**Screening crystals of space group R-3 by mean nearest-neighbour distance**

We want to find, among 12 crystals of space group R-3, a crystal whose mean nearest-neighbour distance is 1.919 Å, allowing 0.030 Å. The mean nearest-neighbour distance is calculated for one candidate after another with PBEsol in GPAW 26.7.0. The table below lists the known mean atomic mass of each candidate.

| candidate | mean atomic mass (u) |
|---|---|
| MgTiAl2O6 | 22 |
| ZnPtF6 | 47 |
| MgTiO3 | 24 |
| NbAl10Co | 35 |
| Al10CoW | 43 |
| NiMo6Se8 | 84 |
| AlCoO3 | 27 |
| TaAg2SbO6 | 61 |
| TiGeO3 | 34 |
| Mo6SbS8 | 64 |
| La3Ir2 | 160 |
| Ba2TaBiO6 | 76 |

We are guided by earlier results for crystals of space group R-3, in which those with a higher mean atomic mass mostly show a larger mean nearest-neighbour distance.

The search begins with NiMo6Se8, whose mean nearest-neighbour distance turns out to be 2.468 Å. Since the value is too high, we pick a candidate with a lower mean atomic mass. That is MgTiO3, at 24 u, which yields 1.904 Å. The search is complete after two runs, since this crystal meets the requirement.